Which of the 10 crystals of two elements reaches an effective hole mass of 0.508 mₑ, within 0.040 mₑ? To answer this, r2SCAN+D3(BJ)-ATM calculations in the unnamed code are run for one candidate at a time. Listed below is the minimum direct gap of every candidate, as obtained in earlier calculations.

```
candidate  structure  minimum direct gap (eV)
AlCl3           C2/m                    5.939
ThO2        fluorite                    5.003
GaSe          P6_3mc                    1.490
InSe        P6_3/mmc                    0.877
InS           P6_3mc                    1.262
GaS           P6_3mc                    2.270
ZnO         wurtzite                    1.248
SrCl2       fluorite                    5.986
GaS         P6_3/mmc                    2.281
CaCl2           R-3m                    6.275
```

In earlier results for crystals of two elements, the effective hole mass is mostly larger where the minimum direct gap is larger. This is used to choose the next candidate.

Starting with CaCl2, the calculation gives 1.256 mₑ. Too high. Next comes GaS (P6_3/mmc), whose minimum direct gap is smaller, at 2.281 eV, and its result is 0.503 mₑ. That value lies close enough to 0.508 mₑ, and this crystal ends the search after two runs.